Finding the strain along [001] under uniaxial stress that gives Pb7SeS6 (C2/m) a set volume per atom

The question is which strain along [001] under uniaxial stress brings the volume per atom of Pb7SeS6 (C2/m) to 26.161 Å³, within 0.010 Å³. Each run uses PBEsol in the unnamed code. Available settings for runs: -1, 0, +1 and +2 %, and none in between.

The first run, at 0 %, gives 26.081 Å³. Because stretching a crystal usually gives it more volume, a value that is too low points to +2 %. That setting gives 26.238 Å³. A linear estimate from the last two runs puts the target near +1.0 %. The closest setting, +1 %, yields 26.160 Å³. That is close enough to 26.161 Å³, within tolerance, so no further run is made.